Among 8 crystals of the CsCl type that contain ruthenium, one with a Young's modulus of 244 GPa, within 3 GPa, was sought. Candidates were calculated one after another with MACE-MPA-0, using MACE.

Earlier calculations had given the mean nearest-neighbour distance for each candidate, listed in the table below.

| candidate | mean nearest-neighbour distance (Å) |
|---|---|
| RuGe | 2.6197 |
| AlRu | 2.6062 |
| TiRu | 2.6646 |
| RuSi | 2.5400 |
| GaRu | 2.6312 |
| ZrRu | 2.8384 |
| HfRu | 2.8095 |
| FeRu | 2.5671 |

The search was guided by a trend seen earlier for crystals of the CsCl type that contain ruthenium: where the mean nearest-neighbour distance was larger, the Young's modulus was mostly lower.

The calculation for HfRu, the starting candidate, gave 230 GPa.

Too low. The search moved to a smaller mean nearest-neighbour distance and chose GaRu, at 2.6312 Å, which gave 226 GPa.

The result for GaRu moved away from the target, against the rule of thumb, so the mean nearest-neighbour distance was not all that counted. Since the value fell short of the target, the next candidate was FeRu, with a smaller mean nearest-neighbour distance of 2.5671 Å. Its result was 245 GPa.

As this crystal met the target of 244 GPa, it was taken as the result of the search.